# Matching a wanted minimum direct gap within a set of crystals that contain tellurium

Using VASP with rev-vdW-DF2, we calculate the minimum direct gap of 13 crystals that contain tellurium one at a time, until one reaches 0.67 eV within 0.04 eV. From earlier calculations, the volume per atom of each candidate is already known. The values are listed below.

| candidate | structure | volume per atom (Å³) |
|---|---|---|
| Ga3InTe4 | P3m1 | 31.933 |
| GeSnSb2Te5 | R3m | 31.947 |
| Pb3TeO6 | P2_1/m | 18.230 |
| WMoTe4 | P-3m1 | 25.421 |
| Ga8Te3Se5 | P3m1 | 27.146 |
| Ge2SnTeSe2 | P3m1 | 26.035 |
| Ge2Pb2TeSe3 | Pm | 28.634 |
| W4Te7Se | P3m1 | 24.810 |
| Ge2BiSb3Te8 | Pm | 31.592 |
| Sc2TeSe2 | R-3m | 26.155 |
| Mg3HgTe4 | R3m | 34.338 |
| P2TeSeS | C2/m | 23.350 |
| Al2TeSe | R3m | 28.187 |

The choice is guided by what earlier results show for crystals that contain tellurium. Within this group, a larger volume per atom mostly comes with a smaller minimum direct gap. Our starting candidate is Sc2TeSe2. Its minimum direct gap turns out to be 1.35 eV. The result is above the target. We therefore choose a candidate with a larger volume per atom, namely Mg3HgTe4 at 34.338 Å³, and obtain 0.64 eV. The result lies within the tolerance, which makes this the crystal sought. No further candidates need to be checked.